For 12 crystals that contain manganese, the task is to find one whose elastic constant C33 equals 86.5 GPa within 10.0 GPa, by calculating the elastic constant C33 of single candidates in UPET with PET-OMat-S.

Earlier calculations provide the volume per atom for every candidate, as shown below.

```
candidate,structure,volume per atom (Å³)
ZrTi2MnO6,R3,11.519
MnCrP,P4/nmm,11.823
MnFeSe2,P-3m1,16.192
EuMnSb2,I4/mmm,26.475
MnFeP,P-62m,11.308
MnCoB2,I-4m2,8.027
VMn5Co4,P4/mmm,11.758
Ti2MnRh,P4/mmm,13.997
Mn2CdHgS4,P3m1,24.381
MnFeGe4,I422,14.680
Mn3Fe2Ni5,P4/mmm,11.976
MnAlSbS,R3m,25.848
```

Earlier results for crystals that contain manganese show that those with a larger volume per atom mostly have a lower elastic constant C33. This is used to guide the choice of candidates.

The search begins with VMn5Co4, giving 268.0 GPa. Since the value was above the target, MnFeSe2 was tried next, with a larger volume per atom of 16.192 Å³. The result was 187.5 GPa. To bring the value down, the search moved to a larger volume per atom: Mn2CdHgS4, with 24.381 Å³, gave 89.0 GPa. The result lies within the tolerance, and the crystal is taken as the one that was looked for.